### Identification of a crystal with a target electron affinity among sheets that contain germanium

The aim was to find which of 11 sheets that contain germanium has an electron affinity of 4.00 eV to within 0.03 eV. Candidates were calculated one after another with GPAW 26.7.0 with local orbitals at the LDA level. The structures used here were obtained from a preceding relaxation with rev-vdW-DF2.

Below, the band gap known from earlier calculations is tabulated for each of the candidates.

```json
[
  {"candidate": "GeS", "form": "2 layers", "band gap (eV)": 1.399},
  {"candidate": "GeSnTeSe", "form": "4 layers", "band gap (eV)": 0.577},
  {"candidate": "GeSe", "form": "3 layers", "band gap (eV)": 0.874},
  {"candidate": "Sc2Ge2Se5", "form": "2 layers", "band gap (eV)": 0.845},
  {"candidate": "Ge2SeS", "form": "single layer", "band gap (eV)": 1.241},
  {"candidate": "Ge3SnSe4", "form": "2 layers", "band gap (eV)": 0.869},
  {"candidate": "GeSnS2", "form": "2 layers", "band gap (eV)": 0.830},
  {"candidate": "GeI2", "form": "2 layers", "band gap (eV)": 2.010},
  {"candidate": "GePbPBr", "form": "single layer", "band gap (eV)": 0.704},
  {"candidate": "Ge2TeSe", "form": "single layer", "band gap (eV)": 0.621},
  {"candidate": "Ge4TeSe3", "form": "2 layers", "band gap (eV)": 0.708}
]
```

The choice of the next candidate was based on earlier results for sheets that contain germanium, according to which a larger band gap is mostly accompanied by a smaller electron affinity.

For GePbPBr, the first candidate, the electron affinity was calculated as 4.53 eV. A crystal with a larger band gap was required, since the result was too high. For Ge2SeS, with 1.241 eV, the calculation yielded 3.68 eV. A straight line through the last two results put the target at a band gap of about 1.039 eV. Of the candidates left, GeSe came nearest, at 0.874 eV, and gave 3.88 eV. A crystal with a smaller band gap was required, since the result was too low. For GeSnS2, with 0.830 eV, the calculation yielded 4.18 eV. The value being above the target, the next candidate was Ge3SnSe4, which has a larger band gap (0.869 eV). It gave 4.01 eV. Agreement within the tolerance was thereby obtained, and the search among the crystals was ended after five runs.